Problem: which of 10 crystals of space group P-3m1 has an effective electron mass of 0.29 mₑ, within 0.01 mₑ? The effective electron mass is calculated with LDA (VWN) in FLEUR, one candidate at a time. All structures come from an earlier relaxation with PBEsol, a different method.

Earlier calculations give the following values of band gap for the candidates.

| candidate | band gap (eV) |
|---|---|
| CsKBr2 | 4.0 |
| Mg3P2 | 1.1 |
| KTlBr2 | 2.9 |
| CaZn2P2 | 0.7 |
| ZnCd2F6 | 2.7 |
| CaMg2Sb2 | 0.7 |
| CaMg2Bi2 | 0.5 |
| In2AuCl3 | 0.9 |
| MgCd2F6 | 3.2 |
| Cd2HgF6 | 1.7 |

Earlier results for crystals of space group P-3m1 show that those with a larger band gap mostly have a larger effective electron mass. This guides the choice of the next candidate.

Candidate one, CaMg2Bi2, has an effective electron mass of 0.04 mₑ.

Too low. Next is MgCd2F6, chosen for its larger band gap of 3.2 eV, and it gives 0.44 mₑ.

That is too high, so a crystal with a smaller band gap comes next: Cd2HgF6, with a band gap of 1.7 eV. It gives 0.36 mₑ.

Above the target: a smaller band gap is needed, and In2AuCl3, at 0.9 eV, gives 0.29 mₑ.

That matches the target of 0.29 mₑ, and the search stops after four runs.